Which of these 10 films with (10-11) faces has a surface energy of 0.85 J/m², within 0.05 J/m²? The surface energy is calculated with PBE in the unnamed code, one candidate at a time.

The table below lists the mean nearest-neighbour distance of each candidate, as found in earlier calculations.

```json
[
  {"candidate": "Li2AgGe(10-11)", "crystal structure": "R-3m", "film": "7.7 Å", "mean nearest-neighbour distance (Å)": 2.6163},
  {"candidate": "TiNiO3(10-11)", "crystal structure": "R-3", "film": "8.4 Å", "mean nearest-neighbour distance (Å)": 1.8676},
  {"candidate": "TiO2(10-11)", "crystal structure": "P3_121", "film": "3.9 Å", "mean nearest-neighbour distance (Å)": 1.8778},
  {"candidate": "FeCu4(10-11)", "crystal structure": "R-3m", "film": "4.4 Å", "mean nearest-neighbour distance (Å)": 2.4493},
  {"candidate": "Ni6MoSi6(10-11)", "crystal structure": "P6/mmm", "film": "3.7 Å", "mean nearest-neighbour distance (Å)": 2.2489},
  {"candidate": "Ni4Pd(10-11)", "crystal structure": "R-3m", "film": "4.5 Å", "mean nearest-neighbour distance (Å)": 2.3956},
  {"candidate": "Ga3Ge2(10-11)", "crystal structure": "R-3m", "film": "7.9 Å", "mean nearest-neighbour distance (Å)": 2.7437},
  {"candidate": "NaHg2(10-11)", "crystal structure": "P6/mmm", "film": "10.7 Å", "mean nearest-neighbour distance (Å)": 3.0903},
  {"candidate": "NiPd(10-11)", "crystal structure": "R-3m", "film": "7.0 Å", "mean nearest-neighbour distance (Å)": 2.4983},
  {"candidate": "CuAu4(10-11)", "crystal structure": "R-3m", "film": "5.0 Å", "mean nearest-neighbour distance (Å)": 2.6926}
]
```

The choice is guided by earlier results for films with (10-11) faces, where the surface energy is mostly lower when the mean nearest-neighbour distance is larger.

1. The search begins with FeCu4(10-11), at 1.66 J/m².
2. The result is above the target, so the next candidate should have a larger mean nearest-neighbour distance. NaHg2(10-11), with 3.0903 Å, comes out at 0.24 J/m².
3. From the last two results, a straight line suggests a mean nearest-neighbour distance of roughly 2.8149 Å. We try Ga3Ge2(10-11) (2.7437 Å), the nearest remaining, and get 0.34 J/m².
4. That is too low, so next comes a crystal with a smaller mean nearest-neighbour distance: NiPd(10-11), at 2.4983 Å. It gives 1.54 J/m².
5. A straight line through the last two results puts the target at a mean nearest-neighbour distance of about 2.6394 Å. Of the crystals left, Li2AgGe(10-11) comes nearest (2.6163 Å) and gives 0.87 J/m².

That matches the target of 0.85 J/m², so the search ends here.